I searched for the thickness of a film with (10-11) faces at which the calculated minimum direct gap of Hf2CN4 (P-3m1) equals 2.993 eV within 0.010 eV. All runs used rMS-RPBEl in VASP. The crystal structures were relaxed beforehand with a different method, HSE06. I could run the calculations only at the following settings: 5.7, 8.5, 11.3 and 14.2 Å.

The first run, at 8.5 Å, gave 3.104 eV.
The value was too high. Since one run alone does not indicate the direction, a second run followed at 5.7 Å, giving 3.147 eV.
Moving in that direction increased the distance from the target, so the next setting was 11.3 Å, on the other side. It gave 2.995 eV.
Since this value lies within the tolerance, no further runs were needed, and the search took three runs in total.